We want the strain along [100] under uniaxial stress at which Ga2InP3 (I-4m2) has a minimum direct gap of 1.914 eV, within 0.008 eV. The calculations for this are done with HSE06@PBE in GPAW 26.7.0. Before these calculations, the crystal structures had been relaxed with a different method, r2SCAN. Only the settings -3.6, -2.4, -1.2 and 0 % can be used for the runs, so we have to pick from this list.

The first run, at -2.4 %, gives 1.890 eV.

Too low. To see which way the value moves, we need a second run, this time at -1.2 %. It gives 1.929 eV. No setting hits the target of 1.914 eV. It falls between the results for -2.4 % and -1.2 %, which sit next to each other, yet both miss by more than the tolerance. The nearest result comes from -1.2 %: 1.929 eV. Drawing a straight line between the two gives an estimate of about -1.7 %.